# Finding a target density among crystals of space group P-3m1

Among 11 crystals of space group P-3m1, we look for one whose density is 5.91 g/cm³, to within 0.30 g/cm³. Each candidate is calculated separately with PBE, using VASP.

For every candidate the mean atomic mass is known in advance, as listed below.

```
candidate,mean atomic mass (u)
Ru3Mo2,99.02
ZrPd2Se5,87.36
LiCl,21.20
Zr3H2,55.14
Si3P2,29.24
Ge2Bi2O,115.84
Pt3I2,167.81
Si3Ge2,45.90
Cd3I2,118.21
Mg2CdS3,42.87
Ag2PdS2,77.26
```

In earlier results for crystals of space group P-3m1, crystals whose mean atomic mass is higher mostly have a density that is higher. This gives us a reasonable order in which to try the candidates. We begin with LiCl, which gives 2.02 g/cm³. Since the value is too low, the next candidate should have a higher mean atomic mass. We take Ag2PdS2, with 77.26 u, which gives 6.98 g/cm³. A linear estimate gives a mean atomic mass of about 65.17 u. Among the remaining candidates, Zr3H2 comes closest at 55.14 u. It gives 6.36 g/cm³. From a linear estimate based on the last two runs, the target should lie at a mean atomic mass near 39.09 u. The closest candidate left is Mg2CdS3, with 42.87 u. Its result is 3.78 g/cm³. The last two results give a linear estimate. The target should lie at a mean atomic mass of about 53.00 u. Among those left, Si3Ge2 is closest at 45.90 u. It yields 4.11 g/cm³. So the search ends without a match. Taking the results so far together with the rule that guided the search, the crystal we want should have a mean atomic mass between 45.90 u and 55.14 u, yet none of the candidates we have not tried falls in that range. The closest we came was Zr3H2, at 6.36 g/cm³.